To find the share of As replaced by Sb at which InAs (zinc blende) has a Debye temperature of 208.12 K within 2.00 K, runs at several settings are calculated with PBEsol in VASP. Calculations are available only at 0, 25, 50, 75 and 100 %.

A first run at 25 % yields 220.04 K. The value is too high, and a single run does not tell which direction to take, so a second run follows at 0 %, giving 235.12 K. On a straight line through the last two runs, the target falls at roughly 45 %. The next run is therefore at 50 %, which gives 208.45 K. Since the value is now within the tolerance, no further runs are needed. The search took three runs in all.